# A crystal with the chosen formation energy among crystals that contain barium

Of 13 crystals that contain barium, I want the one whose formation energy is -2.359 eV/atom, within 0.080 eV/atom. Calculations with PBEsol in VASP 6.6.1 are done for one candidate at a time. For all candidates the mean atomic mass is known in advance:

```
candidate      structure  mean atomic mass (u)
Ba3Ti2O7            Fmm2                 51.64
Ba4Mg2P3Cl3         C2/m                 66.43
BaSrZr2Te6         P-6m2                117.30
BaCa3O             Pm-3m                 54.71
Ba2MnCu2Se2O2     I4/mmm                 71.85
BaSiO3              Amm2                 42.68
BaTiSnPbO6           I-4                 60.71
Ba3SrTaNbS9         P3m1                 70.80
Ba2HgB2O6           R-3m                 53.90
Ba2Fe2H2Se2O      I4/mmm                 62.48
BaCaTa2O6         P4/mmm                 63.53
BaCd3F8            Pm-3m                 52.21
Ba3PbSe4           Pm-3m                116.88
```

Among crystals that contain barium, the mean atomic mass and the formation energy have mostly risen together in earlier results: where the mean atomic mass is higher, the formation energy is usually higher. The search uses this as a guide.

First candidate: Ba3PbSe4, with a formation energy of -1.666 eV/atom. Above target. The next choice is Ba2MnCu2Se2O2, with a lower mean atomic mass of 71.85 u, giving -1.453 eV/atom. The result for Ba2MnCu2Se2O2 goes against the guide, so mean atomic mass cannot be the only factor. The search continues from here. Since the value is too high, a lower mean atomic mass is needed. BaSiO3 has 42.68 u and gives -2.782 eV/atom. The last two results, on a straight line, call for a mean atomic mass near 51.96 u. BaCd3F8 comes closest with 52.21 u and gives -2.556 eV/atom. A straight line through the last two results puts the target at a mean atomic mass of about 60.52 u. Of those left, BaTiSnPbO6 comes nearest (60.71 u). It gives -2.375 eV/atom. This is the crystal that was looked for, so the search ends here.